# A search by band gap among crystals that contain indium

The task is to find, among 10 crystals that contain indium, one with a band gap of 1.049 eV, within 0.060 eV. Candidates are calculated one by one with B3LYP in PySCF. A relaxation with PBEsol preceded these calculations.

For each candidate the mean atomic mass is available in advance:

| candidate | mean atomic mass (u) |
|---|---|
| AlIn3Sb4 (I-42m) | 107.31 |
| InN (wurtzite) | 64.41 |
| ScInN2 (P-4m2) | 46.95 |
| AlIn3As4 (I-42m) | 83.89 |
| AlIn3P4 (I-42m) | 61.92 |
| Al2InAs2P (I-4m2) | 58.27 |
| InP (wurtzite) | 72.90 |
| AlGaIn2Sb4 (P-42m) | 101.67 |
| ScAl2InN4 (P4mm) | 33.72 |
| Ga2InP3 (P3m1) | 57.86 |

The choice rests on earlier results for crystals that contain indium. In these, the band gap mostly falls as the mean atomic mass rises.

Start with AlIn3As4. Result: 1.206 eV. The result is above the target. So the next pick is AlGaIn2Sb4, with a higher mean atomic mass of 101.67 u. It gives 1.160 eV. The last result is too high. So a crystal with a higher mean atomic mass is next: AlIn3Sb4, with 107.31 u. It gives 1.066 eV. The result is within the tolerance. The search ends with this crystal.